### The shear modulus across crystals of space group C222: finding a match

In this exercise we look among 12 crystals of space group C222 for one with a shear modulus of 136.83 GPa, within 4.00 GPa. The shear modulus is calculated for one candidate at a time with PET-OMAD-S in UPET. The table below lists the formation energy of every candidate, taken from earlier calculations.

| candidate | formation energy (eV/atom) |
|---|---|
| Ta2VSi6 | -0.566 |
| Al4GaInP6 | -0.473 |
| HfMo2Si6 | -0.550 |
| Mg3Cu2Ag3 | -0.095 |
| Al6SbAsP4 | -0.440 |
| Zn6Te4SeS | -0.487 |
| HfV2Si6 | -0.540 |
| Mg3CuAg4 | -0.141 |
| WMo2Si6 | -0.516 |
| AlGa2In2N5 | -0.498 |
| Ti2WMoSi8 | -0.576 |
| W2MoSi6 | -0.452 |

Earlier results for crystals of space group C222 show that those with a higher formation energy mostly have a lower shear modulus, and we use this to guide the choice of candidates. Our first choice is Mg3Cu2Ag3. Its shear modulus is 29.29 GPa. Too low. A crystal with a lower formation energy should bring us closer, so we try W2MoSi6 with -0.452 eV/atom, which gives 135.27 GPa. The search among the crystals is complete, since this one meets the target of 136.83 GPa.